Using PBEsol in VASP, we look for the strain along [001] under uniaxial stress at which W2Si3Ge (Pm) has a uniaxial stress of 6.0 GPa, give or take 1.0 GPa. The workflow supports runs at -3, -1.5, +1.5 and +3 % and at no other settings.

Our first run is at -1.5 % and gives -7.3 GPa. So far the result is too low. We know that more stretching needs more tensile stress, and that points the search toward +3 %. The run with +3 % gave 11.9 GPa. A straight line through the last two runs reaches the target at about +1.6 %. The nearest available setting is +1.5 %, which gives 6.4 GPa. That falls within the tolerance, which finishes the search after three runs.